At what biaxial strain in the (0001) plane does the mean nearest-neighbour distance of GaN (wurtzite) come to 1.9452 Å, within 0.0009 Å? Calculations with Stillinger-Weber in LAMMPS 22 Jul 2025 will settle this. It is worth stating the constraint explicitly: the only settings available for runs are -1.5, -0.75, 0, +0.75 and +1.5 %.

Starting at 0 %, we find 1.9538 Å. The value so far is too high. Since stretching a crystal usually moves its atoms apart, the next setting should lie on the side this indicates, and so we take −1.5 %, which gives 1.9367 Å. A straight line through the last two runs reaches the target at about −0.75 %. The nearest available setting is −0.75 %, and it gives 1.9452 Å. The result is close enough to the target of 1.9452 Å, and no further runs are needed.